Here we search for the biaxial strain in the (0001) plane that brings the electronic permittivity of Cs2O (R-3m) to 4.78, to within 0.01. Each trial is a calculation with PBEsol in Quantum ESPRESSO. Only -3.6, -2.4, -1.2 and 0 % are available as settings for the runs, and any answer must be chosen from among them.

We begin with a first run at 0 %, which gives 4.61. Since the first run sat at the edge of the available settings and its value was too low, all remaining candidates lie on one side. Of these, -2.4 % comes next, and it gives 4.72. The last two runs define a straight line that crosses the target at around -3.7 %. At -3.6 %, the closest setting to that, the result is 4.78. The result lies within the tolerance, which means the search is finished. Reaching 4.78 took three runs.